## Tuning the volume per atom of Si2SnO6 (C2) by biaxial strain in the (001) plane

Target: volume per atom of Si2SnO6 (C2) equal to 14.008 Å³, within 0.030 Å³. The biaxial strain in the (001) plane needed is found from PET-OMAD-S calculations in UPET 0.3.1. Runs are possible only at the following settings: -1.5, -0.75, 0, +0.75 and +1.5 %.

The first run is made at 0 %. Result: 14.177 Å³. Result so far: too high. It is known that stretching a crystal usually gives it more volume. Accordingly, -0.75 % was run next and gave 13.992 Å³. This is within the tolerance, and the search ends.